### Determination of the strain along [010] under uniaxial stress at which TaRe (Cmmm) attains a specified volume per atom

This record addresses the following question: at which strain along [010] under uniaxial stress does the volume per atom of TaRe (Cmmm) reach 15.724 Å³, within 0.007 Å³? The answer is determined by calculations with LDA in VASP 6.6.1. Calculations are available only at the following settings: -0.5, 0, +0.5 and +1 %.

The search begins at 0 %, where the result is 15.711 Å³. As stretching a crystal usually gives it more volume, and the value obtained so far was too low, the search continued with +1 %. The result was 15.776 Å³. The target lies between the results at 0 % and +1 %, so the next run is made at +0.5 %, between them. It gives 15.744 Å³. For this entry no available setting is accepted. The target, 15.724 Å³, falls between the results at 0 % and +0.5 %, two neighbouring settings, and neither is within the tolerance. The closest value, 15.711 Å³, comes from 0 %. On a straight line between the two results the target corresponds to about +0.20 %.